For Ca2ZrSnO6 (Fm-3m), the pressure giving a band gap of 6.97 eV within 0.04 eV is located with PBE0@PBE calculations in GPAW. Relaxation of the crystal structures had been carried out with PBEsol in advance. Runs are restricted to 0, 5, 10 and 20 GPa, and no other settings can be used.

The first run, at 10 GPa, gives 6.62 eV. The value is too low. To find which way to go, a run at 0 GPa is made, giving 6.19 eV. A straight line through the last two runs reaches the target at about 18.1 GPa. The nearest available setting is 20 GPa, which gives 6.97 eV. Since the target is reached within the tolerance, the search is complete.